Calculations with PET-OMat-S, run in UPET 0.3.1, are used to find the biaxial strain in the (001) plane at which CuAu (P4/mmm) has a strain normal to the plane of −1.66 % to within 0.40 %. Calculations are restricted to -2, -1, +1 and +2 %, with no values in between.

At −2 %, the first result is 3.52 %. The value so far is too high. Since a crystal that is stretched in a plane usually gets thinner across it, the next setting is −1 %, which gives 1.80 %. A linear estimate from the last two runs puts the target near +1.0 %. The closest setting available, +1 %, gives −1.81 %. This is within the tolerance, so the search ends.

Table of runs, in order of execution:

\begin{tabular}{lr}
\hline
strain (\%) & normal strain (\%) \\
\hline
-2 & 3.52 \\
-1 & 1.80 \\
1 & -1.81 \\
\hline
\end{tabular}